I looked for a crystal among 10 films with (11-20) faces whose electron affinity is 2.398 eV to within 0.100 eV, computing one at a time with PBE in CP2K. Geometries come from an earlier relaxation with r2SCAN. Each candidate's band gap, from earlier calculations:

```
candidate        crystal structure             film  band gap (eV)
GaIn4P5(11-20)                 R3m            6.1 Å          0.697
LuYO3(11-20)                  P3m1            5.5 Å          2.193
Al3AsPN(11-20)                P3m1            3.7 Å          1.657
Si2GeSn(11-20)                P3m1  4.1 Å, H-capped          2.827
KYS2(11-20)                   R-3m            4.1 Å          3.038
KSrCO3F(11-20)               P-6m2           13.1 Å          3.622
BaAgBi(11-20)             P6_3/mmc            9.8 Å          0.397
CsLiS(11-20)              P6_3/mmc            8.5 Å          2.071
GaInSb2(11-20)                 R3m            6.8 Å          0.153
AlGa2Sb3(11-20)               P3m1            4.4 Å          1.152
```

Going by past results for films with (11-20) faces, those with a larger band gap mostly show a smaller electron affinity, and the candidate is chosen accordingly.

1. Starting with GaIn4P5(11-20): 4.580 eV.
2. Since the value is too high, the next candidate is Si2GeSn(11-20), whose band gap is larger (2.827 eV). Result: 2.452 eV.

This crystal fits, so the search stops.